## Screening crystals of four elements for a specified band gap

Of 13 crystals of four elements, which reaches a band gap of 2.47 eV, within 0.10 eV? Calculations with r2SCAN in VASP 6.6.1 answer this, one candidate at a time. The structures used here were relaxed with PBEsol in advance. Each candidate is listed with its known mean atomic mass:

<table>
<tr><th>candidate</th><th>mean atomic mass (u)</th></tr>
<tr><td>In4SbAsP2 (Pm)</td><td>89.7</td></tr>
<tr><td>TaNbCr2O8 (Imm2)</td><td>42.2</td></tr>
<tr><td>Sr2Cu3I2O4 (I4/mmm)</td><td>62.2</td></tr>
<tr><td>GaPb2SbO6 (P4/mmm)</td><td>70.2</td></tr>
<tr><td>Sc2Al3B3N8 (Pm)</td><td>19.7</td></tr>
<tr><td>Zr4Al2SbP (Pm)</td><td>71.4</td></tr>
<tr><td>BaSrTi2O6 (Cm)</td><td>41.7</td></tr>
<tr><td>BaVSO2 (Pmm2)</td><td>50.5</td></tr>
<tr><td>MgZnSn2O6 (R3)</td><td>42.3</td></tr>
<tr><td>AlGa3As2P2 (R3m)</td><td>56.0</td></tr>
<tr><td>Ba3Ti2SnO9 (Cmmm)</td><td>51.4</td></tr>
<tr><td>FeCoNi4Pt6 (I4/mmm)</td><td>126.7</td></tr>
<tr><td>Ni3IrSi2Ge2 (Pm)</td><td>71.2</td></tr>
</table>

For crystals of four elements, earlier results link a higher mean atomic mass to a smaller band gap in most cases. The choice follows this rule. The first candidate is AlGa3As2P2, with a band gap of 1.57 eV. The value falls short of the target, so the next candidate has a lower mean atomic mass. BaSrTi2O6, at 41.7 u, gives 2.50 eV. BaSrTi2O6 gives 2.50 eV, which meets the target. The search took two runs.